### Target band gap among crystals that contain sulfur

The task is to find, among 10 crystals that contain sulfur, a crystal with a band gap of 1.722 eV, within 0.070 eV. Candidates are calculated one at a time with HSE06+D3(BJ)-ATM in the unnamed code. All structures were relaxed with r2SCAN before these calculations.

For every candidate, the mean atomic mass is known in advance, as listed here.

| candidate | structure | mean atomic mass (u) |
|---|---|---|
| Mg3Zn2HgSe2S4 | Cm | 57.54 |
| Ca3SiS | P3m1 | 36.08 |
| HfTeS | R3m | 112.72 |
| Cd4SeS3 | Pm | 78.10 |
| Mg5HgSe2S4 | Cm | 50.69 |
| SnTeS | R3m | 92.79 |
| Ag5PS4 | Cmc2_1 | 69.86 |
| Ag5SbS4 | Cmc2_1 | 78.94 |
| MoTeS | R3m | 85.20 |
| Zn4SeS3 | Pm | 54.58 |

The choice of candidates follows a trend seen in earlier results for crystals that contain sulfur, where a higher mean atomic mass mostly goes with a smaller band gap.

1. The search starts with MoTeS, which gives 1.107 eV.
2. This is below the target, so the next candidate has a lower mean atomic mass: Ag5PS4, with a mean atomic mass of 69.86 u. It gives 1.745 eV.

This matches the target within the tolerance, so this crystal is the one sought.